The question was which of 10 crystals that contain lead reaches a formation energy of -1.832 eV/atom within 0.100 eV/atom, and we answered it by calculating one candidate at a time with PBEsol in the unnamed code.

For each candidate the mean nearest-neighbour distance is already known from earlier calculations:

```
candidate           mean nearest-neighbour distance (Å)
TiSnPb2O6 (P2_1/c)                                 2.10
MoPb2 (I4/mmm)                                     2.98
LaAl2PbO6 (R32)                                    2.00
BaGe2PbO6 (P4/mmm)                                 2.09
Ge3Pb2C (P3m1)                                     2.32
Ti2SnPbO6 (P4/mmm)                                 2.11
CaHf2PbO6 (Imm2)                                   2.14
Si6GePb3 (R3m)                                     2.47
CsKPb2I6 (P4/mmm)                                  3.38
CaLiPb (P-6m2)                                     2.99
```

Earlier results for crystals that contain lead show that those with a larger mean nearest-neighbour distance mostly have a higher formation energy, which guides the choice among these candidates.

A first calculation for LaAl2PbO6 yields a formation energy of -2.663 eV/atom. This is too low, so we turned to a crystal with a larger mean nearest-neighbour distance: Ge3Pb2C, whose mean nearest-neighbour distance is 2.32 Å, gives 0.605 eV/atom. A straight line through the last two results puts the target at a mean nearest-neighbour distance of about 2.08 Å. Of the remaining candidates, BaGe2PbO6 (2.09 Å) comes nearest, and it gives -1.819 eV/atom. This is within the tolerance, so the crystal sought has been found after three runs.